Among 9 crystals of space group P3m1 that contain arsenic, the task is to find a crystal whose minimum direct gap is 0.91 eV to within 0.04 eV. The minimum direct gap is calculated with r2SCAN, in VASP 6.6.1, candidate by candidate. Before the calculations, the structures were relaxed using PBEsol. The mean atomic mass of each candidate is already known and is listed below.

\begin{tabular}{lr}
\hline
candidate & mean atomic mass (u) \\
\hline
CaZn2AsP & 55.3 \\
In3AsP2 & 80.2 \\
CaInAs & 76.6 \\
Y2AsN & 66.7 \\
AlIn2As3 & 80.2 \\
Ga3AsP2 & 57.7 \\
Ga2InAs3 & 79.8 \\
Al3AsP2 & 36.3 \\
CaMg2BiAs & 74.5 \\
\hline
\end{tabular}

For crystals of space group P3m1 that contain arsenic, earlier data link a higher mean atomic mass to a smaller minimum direct gap in most cases, and this steers the selection.

The search starts with AlIn2As3, which gives 0.66 eV. The result falls short, so a lower mean atomic mass is tried: CaMg2BiAs, at 74.5 u, gives 1.12 eV. A straight line through the last two results puts the target at a mean atomic mass of about 77.1 u. Of those left, CaInAs comes nearest (76.6 u) and gives 0.89 eV. This crystal is the one sought, and the search ends.